Task: find the strain along [100] under uniaxial stress at which the effective hole mass of Mg5ZnO6 (C2/m) reaches 1.80 mₑ, within 0.01 mₑ. Calculations use PBEsol in VASP 6.6.1. Runs can only be made at the following settings: -3.6, -2.4, -1.2 and 0 %.

Run 1 at 0 %: 1.65 mₑ.

Setting -2.4 % was chosen next. The first run, at the end of the available range, had given a value below the target, which leaves only settings on one side. The run with -2.4 % gives 1.72 mₑ.

The change was in the right direction but too small, so -3.6 % is run next and gives 1.80 mₑ.

The search ends here, since the result is close enough to the target. Total: three runs.